Searching crystals of space group C2/c for a given effective electron mass

Which of 9 crystals of space group C2/c has an effective electron mass of 2.430 mₑ, within 0.090 mₑ? The effective electron mass is calculated with PBEsol in the unnamed code, one candidate at a time. The table below gives the band gap of every candidate, taken from earlier calculations.

```
candidate  band gap (eV)
NaMgAlS3           2.008
MgTeH2O5           2.463
Sr3Si2P4           0.846
CaZnSi2O6          4.146
CaCdSi2O6          3.528
YScSi2O7           4.526
NaMgAlSe3          1.056
Na2TiO3            3.363
NaMgAlO3           2.542
```

Among crystals of space group C2/c, earlier results show a common trend: the larger the band gap, the larger the effective electron mass, in most cases. This trend directs the search.

The calculation for MgTeH2O5, the first candidate, gives an effective electron mass of 0.512 mₑ.

The result is below the target. The next candidate should have a larger band gap, and YScSi2O7 (band gap 4.526 eV) gives 2.473 mₑ.

Since this value is within the tolerance of the target, the crystal is the one sought, found after two runs.